Sought: a crystal among 13 crystals of four elements with an elastic constant C33 of 81 GPa, to within 8 GPa. Calculations use MACE-MPA-0+D3(BJ) in MACE 0.3.16, one candidate after another. Earlier calculations give the mean nearest-neighbour distance of each candidate, as listed below.

| candidate | structure | mean nearest-neighbour distance (Å) |
|---|---|---|
| Zn3Cd3Se5S | P3m1 | 2.49 |
| Y2GaInS6 | P-6m2 | 2.51 |
| ScAlBi2O6 | P-6m2 | 2.05 |
| Li2MgTa2O7 | I4/mmm | 2.03 |
| Mg3Zn2CdTe6 | P3m1 | 2.73 |
| ScAlIn2N4 | P-42m | 2.00 |
| Ga8Te3Se3S2 | P3m1 | 2.47 |
| MgZnCdTe3 | P3m1 | 2.73 |
| ZrAl2PbO6 | P4/mmm | 1.99 |
| AlGaIn2S6 | P-6m2 | 2.43 |
| Ga2In3As3P2 | R3m | 2.49 |
| Al2GaIn3N6 | P3m1 | 2.00 |
| YAlGa2O6 | R3 | 1.95 |

Earlier results for crystals of four elements show that those with a larger mean nearest-neighbour distance mostly have a lower elastic constant C33, and this guides the choice. The first candidate is ZrAl2PbO6, and its elastic constant C33 comes out as 303 GPa. The result is too high. Next is Mg3Zn2CdTe6, whose mean nearest-neighbour distance is larger at 2.73 Å, and it gives 76 GPa. This crystal meets the target within the tolerance, which ends the search.